## Screening crystals of three elements for a given elastic constant C11

Which of 11 crystals of three elements has an elastic constant C11 of 209.8 GPa, within 7.0 GPa? To answer this, the elastic constant C11 is computed with SevenNet-0, using SevenNet, for one candidate at a time. The table below lists the volume per atom of each candidate, taken from earlier calculations.

| candidate | volume per atom (Å³) |
|---|---|
| ZrCoP (half-Heusler) | 15.671 |
| GaSbO4 (P3_121) | 16.144 |
| In2SbP (R3m) | 31.383 |
| Al2Pt8Te (P4/mmm) | 16.707 |
| In2TeS (R-3m) | 27.270 |
| CaMnS2 (R3m) | 26.565 |
| AlInCu (half-Heusler) | 18.911 |
| MnAu2Sn (Heusler) | 19.074 |
| Co3NiPt (P3m1) | 12.990 |
| MgZn4O5 (R3m) | 12.389 |
| Mg2SeS (R-3m) | 19.411 |

In earlier results for crystals of three elements, those with a larger volume per atom mostly had a lower elastic constant C11. The search relies on this trend when choosing candidates. For the first candidate, In2TeS, the calculated elastic constant C11 is 57.3 GPa. The result lies below the target, so the search turns to ZrCoP, whose volume per atom of 15.671 Å³ is smaller. Its calculated value is 258.0 GPa. A straight line through the last two results places the target at a volume per atom of about 18.457 Å³. Of the remaining candidates, AlInCu comes nearest, with 18.911 Å³, and it gives 96.3 GPa. From the last two results, a linear estimate puts the target at a volume per atom of about 16.637 Å³. The best match among the remaining candidates is Al2Pt8Te, with 16.707 Å³. It gives 208.2 GPa. Since this result is within the tolerance of the target value, the search among the candidates is complete.